The aim is to find, among 15 crystals that contain oxygen, a crystal whose band gap is 1.4 eV within 0.2 eV. Each candidate is calculated in turn with revPBE+D3(BJ) in VASP 6.6.1. The calculations start from structures already relaxed with PBEsol.

Known for all candidates is the mean atomic mass, listed here:

```
candidate	structure	mean atomic mass (u)
Na2MgGeO4	C2/m	26
SiGeO4	C2	27
SiGe3O8	C2	31
Si2SnCO8	P3m1	26
NaLiMgGeO4	Cm	24
Mg2Zn3CdO6	Cm	38
Si3GeO8	C2	24
Li2MgGeO4	C2/m	22
SiO2	P4_12_12	20
In2O3	R-3c	56
Cs6BrCl3O	R-3c	91
Cs12Br5Cl3O2	R32	97
Ga2O3	C2/m	37
InCuO2	P3m1	53
MgZn3Cd2O6	Cm	45
```

Within crystals that contain oxygen, mean atomic mass and band gap mostly move in opposite directions in earlier results, with a higher mean atomic mass giving a smaller band gap. This guides which candidate comes next. The first calculation, for MgZn3Cd2O6, gives 0.6 eV. That is too low, so a crystal with a lower mean atomic mass comes next: SiGe3O8, with 31 u. It gives 3.7 eV. Linear estimate from the last two results: a mean atomic mass of about 41 u. The closest remaining candidate is Mg2Zn3CdO6, at 38 u, giving 1.2 eV. Its result matches the target of 1.4 eV within the tolerance, and the search stops after three runs.